We want the pressure at which BiClO (P4/nmm) has a band gap of 2.650 eV, to within 0.008 eV, and we find it with LDA (VWN) calculations in FLEUR. The atomic positions and cell shapes come from an earlier relaxation with PBE+D3(BJ). The possible settings are 0, 2, 4 and 6 GPa. Runs at other values are not an option.

A first calculation at 0 GPa yields 2.520 eV. The opening run sat at one end of the range of settings, and its value was too low. With only one direction left to explore, we move to 4 GPa, which produces 2.648 eV. That is within the tolerance, so the search ends here after two runs.